## Finding the pressure that gives NbWMo2Se8 (P3m1) a desired change in volume per atom

For NbWMo2Se8 (P3m1), we searched for the pressure that brings the change in volume per atom to -10.60 %, allowing a deviation of 0.30 %, using GFN1-xTB as implemented in tblite 0.8.0. Runs are available at 2, 4, 6 and 8 GPa and at no other settings.

Beginning at 4 GPa, we find -6.25 %.

Since the result is too high and one run alone does not show the direction, a second run followed at 8 GPa. It yields -10.40 %.

This meets the target of -10.60 % within the tolerance, which concludes the search.